This section looks for an effective electron mass of 0.39 mₑ, within 0.02 mₑ, among 9 crystals of space group Imma. We compute the effective electron mass of each candidate separately, with PBE in GPAW 26.7.0.

The band gap of each candidate is known from earlier calculations. The values are listed below.

| candidate | band gap (eV) |
|---|---|
| Ge2SiN4 | 2.3 |
| PtSnSe4 | 0.4 |
| ScInCdO4 | 1.9 |
| Mg2H3F | 4.4 |
| HfSnS4 | 0.3 |
| BaSrCl2F2 | 5.7 |
| ZrHfS4 | 0.5 |
| SrSnSe2 | 0.4 |
| RbNa3F4 | 4.8 |

Among crystals of space group Imma, earlier results link a larger band gap to a larger effective electron mass in most cases. This guides the search.

1. First comes HfSnS4. Its result is 0.18 mₑ.
2. The value falls short of the target. A larger band gap is called for. Ge2SiN4 has 2.3 eV and gives 0.41 mₑ.

This crystal meets the target of 0.39 mₑ. No more candidates need testing.